**Tuning the density of Al2SbAs (P3m1) by adjusting the share of As replaced by P**

Calculations with PBEsol, run in VASP, are used to find the share of As replaced by P that brings the density of Al2SbAs (P3m1) to 3.67 g/cm³, allowing 0.03 g/cm³ either way. Only certain settings are open to the calculations here, namely 0, 33.3, 66.7 and 100 %.

We begin at 33.3 %, which yields 3.84 g/cm³. That is too high, and a single run does not show which way to go, so a second is made at 66.7 %. It gives 3.67 g/cm³. The result is within the tolerance, so the search finishes after two runs.